## Setting biaxial strain in the (110) plane to reach a given strain normal to the plane in Zr3TiO8 (I-42m)

The biaxial strain in the (110) plane giving Zr3TiO8 (I-42m) a strain normal to the plane of 1.800 % (within 0.200 %) is sought. Each run uses rigid-ion Morse in LAMMPS. Runs are available only at -2, -1, +1 and +2 %.

Start at +1 %. Result: -0.894 %.

The result is too low, and a crystal that is stretched in a plane usually gets thinner across it. That points to -2 %, which was run next and gives 1.873 %.

This is within the tolerance around the target of 1.800 %, so the search ends here after two runs.